Our question concerns BN (zinc blende): what biaxial strain in the (001) plane brings its volume per atom to 5.856 Å³, give or take 0.020 Å³? To find out, we run BLYP calculations in VASP. You are limited to the settings -2, -1, 0, +1 and +2 %, and no runs can be made at values in between.

At 0 %, where we start, the calculation gives 6.059 Å³. Since the value is too high and stretching a crystal usually gives it more volume, there is no need to test settings on the other side. The next run, at −1 %, produces 5.962 Å³. A linear estimate from the last two runs puts the target at roughly −2.1 %. The nearest setting available is −2 %, which gives 5.864 Å³. The result is within the accepted tolerance, so we can stop.